This section seeks the strain along [100] under uniaxial stress that brings the density of PdPt3Si4 (P-1) to 11.28 g/cm³ within 0.01 g/cm³, using a series of HSE06 calculations in the unnamed code. The set of settings at which calculations were possible is limited to -4.5, -3, -1.5 and 0 %.

A first run is made at -3 %, giving 11.37 g/cm³. At this stage the result is too high. It is known that stretching a crystal usually lowers its density, and the search therefore moves to 0 %. This setting gives 11.25 g/cm³. The results at -3 % and 0 % lie on either side of the target, so the next run is placed between them, at -1.5 %. It gives 11.32 g/cm³. Between the adjacent settings -1.5 % and 0 % the result passes the target of 11.28 g/cm³, but neither lies within the tolerance. The nearest result is that of 0 %, namely 11.25 g/cm³. By linear interpolation, the target would be reached at about -0.6 %.